Selecting among crystals that contain silicon by bulk modulus

Which of 15 crystals that contain silicon has a bulk modulus of 64.7 GPa, within 5.0 GPa? Calculations in UPET 0.3.1 with PET-OMat-S answer this, one candidate after another.

The volume per atom of every candidate is known from earlier calculations. It is shown below.

```
candidate            volume per atom (Å³)
Zr2HfWSi4 (Pm)                       16.6
Fe6Si3GeSn2 (P-6m2)                  14.5
Si3Ge8Sn2Pb (Cm)                     25.7
Ce4MnFe3Si4 (P-4m2)                  18.2
Ni7RuSi4 (C2/m)                      11.3
TiVCo2Si2 (Pmc2_1)                   12.5
Hf2Ti5IrSi8 (Pm)                     15.3
Si11Sn (Cm)                          21.5
TiTa3Si2 (Fmm2)                      16.0
Mn5Fe5Si2B4 (Cm)                      9.9
Si20Ge2SnPb (P1)                     21.9
Ti2SiGe (P-6m2)                      17.6
Si2GeSn (P-4m2)                      24.9
Si8GeC7 (Pm)                         11.5
VCoNiSi3 (R3m)                       13.2
```

Within crystals that contain silicon, crystals with a larger volume per atom mostly show a lower bulk modulus. This comes from earlier results. It guides which candidate we try.

The first crystal tried is Si8GeC7. The result is 177.1 GPa.

Since the result is too high, the next candidate has a larger volume per atom. It is Si11Sn, whose volume per atom is 21.5 Å³. The calculation gives 80.2 GPa.

The last two results define a straight line. That line reaches the target at a volume per atom of about 23.1 Å³. Of the candidates left, Si20Ge2SnPb is nearest (21.9 Å³). It yields 76.2 GPa.

The value is too high. We therefore choose a crystal with a larger volume per atom. That crystal is Si2GeSn, with 24.9 Å³. It gives 61.8 GPa.

This is within the tolerance of the target. This crystal is the one we were looking for.